The task is to find which of 8 crystals of four elements has a formation energy of −0.46 eV/atom, within 0.05 eV/atom. We calculate the formation energy for one candidate at a time with PBEsol in VASP.

The table below lists the mean nearest-neighbour distance of each candidate, taken from earlier calculations.

```
candidate	structure	mean nearest-neighbour distance (Å)
Ba2YAg3O6	P4/mmm	2.206
BaSrSbCl	P4/mmm	3.272
Ga2In2Bi3P	Pmm2	2.618
TiSiN2O	Cm	1.722
Al8Ni5Cu2Ru	Cmmm	2.495
Zn2GaInO5	P6_3/mmc	1.976
NaAl2AgSe4	I-4	2.475
ZrNiRuSi2	I-4m2	2.433
```

Among crystals of four elements, a larger mean nearest-neighbour distance mostly goes with a higher formation energy, according to earlier results. That helps us decide which candidate to try.

The first candidate is NaAl2AgSe4, and its formation energy comes out as −0.77 eV/atom. That is too low, so we move to a crystal with a larger mean nearest-neighbour distance: Al8Ni5Cu2Ru, at 2.495 Å. It gives −0.57 eV/atom. Since the result is too low, the next candidate should have a larger mean nearest-neighbour distance. We take Ga2In2Bi3P (2.618 Å) and get 0.02 eV/atom. After three runs, the search ends without a match. Going by the results so far and the rule we used to choose candidates, the crystal we want should have a mean nearest-neighbour distance between 2.495 Å and 2.618 Å, but none of the untried candidates falls in that range. The closest result was the one for Al8Ni5Cu2Ru, at −0.57 eV/atom.